Screening of crystals of three elements for a given volume per atom

From a set of 9 crystals of three elements, a crystal with a volume per atom of 10.62 Å³, within 0.70 Å³, is to be found. For this, PBE calculations in VASP are carried out on one candidate after another.

Values of mean atomic mass, already available for each candidate, are as follows.

```
candidate  structure  mean atomic mass (u)
Al3BN2          Pmm2                    20
Si3Bi2Te2      P-3m1                   108
K2AlRu4         P4mm                    73
Zr3TiSi8        Amm2                    46
Sr3CuH2        P-62m                    55
CaNb2O5         P6mm                    38
ScGa5S          P222                    61
NaBeF3        Pmc2_1                    18
Mg2CdO3       P6/mmm                    35
```

Earlier results show a trend for crystals of three elements: those with a higher mean atomic mass mostly have a larger volume per atom. Candidates are chosen with this in mind.

The search starts with ScGa5S, for which the calculation gives 20.43 Å³. As the value is too high, a candidate with a lower mean atomic mass is selected, namely Al3BN2, with 20 u. Its result is 10.66 Å³. This lies within the tolerance, and the crystal is accordingly the one being looked for.